## Searching crystals that contain lead for a target maximum zone-centre phonon frequency without LO shift

Using r2SCAN in VASP 6.6.1, I calculate the maximum zone-centre phonon frequency without LO shift of 11 crystals that contain lead one at a time until one gives 766.36 cm⁻¹ within 10.00 cm⁻¹.

The volume per atom of each candidate is known from earlier calculations and is listed below.

```
candidate          structure  volume per atom (Å³)
PbSnS2                P4/mmm                 25.66
Pb3SbN                 Pm-3m                 26.23
GePb2C                 P-4m2                 25.30
PbTiO3      cubic perovskite                 12.12
TaPbAsO6                P312                 13.61
BaPbO2                P4/mmm                 19.56
PbS                NiAs type                 26.75
Rh3Pb2Te2               R-3m                 22.07
GePb             zinc blende                 32.17
MgPb2TeSe2             P-3m1                 28.12
Ge3Pb                   Cmcm                 27.23
```

Among crystals that contain lead, those with a larger volume per atom have mostly shown a lower maximum zone-centre phonon frequency without LO shift in earlier results. I relied on this when selecting candidates.

I start with GePb, whose maximum zone-centre phonon frequency without LO shift comes out at 183.10 cm⁻¹. Since the value is below the target, I choose TaPbAsO6, whose volume per atom is smaller at 13.61 Å³. Its result is 764.00 cm⁻¹. With this result, the search is complete. This is the crystal I was after.